At which biaxial strain in the (001) plane does the density of Zr2Ru3MoSi3 (Amm2) reach 8.153 g/cm³? A deviation of 0.010 g/cm³ is allowed. The runs use r2SCAN in VASP. The settings at which a calculation may be performed are restricted to -0.75, 0, +0.75 and +1.5 %.

At +1.5 %, the first run yields 7.948 g/cm³.

So far the result was too low. It is known that stretching a crystal usually lowers its density. That pointed to 0 % as the next setting. The run gave 8.082 g/cm³.

A linear estimate from the last two runs points to about -0.79 %. The run at -0.75 % is the nearest possible. Its value is 8.152 g/cm³.

The target is 8.153 g/cm³, and this is within the tolerance. We stop here.